We search for the pressure that sets the minimum optical phonon frequency of SrSiO3 (cubic perovskite) to 264.89 cm⁻¹ within 1.00 cm⁻¹. Each run uses r2SCAN in the unnamed code. Calculations are available only at 0, 5, 10 and 15 GPa.

We start at 0 GPa. This gives 254.63 cm⁻¹. The first run used a setting at one end of the range and gave a value that is too low. Only settings on one side remain. The next run therefore uses 5 GPa, which gives 265.45 cm⁻¹. The search is complete after two runs, as this result lies within the tolerance.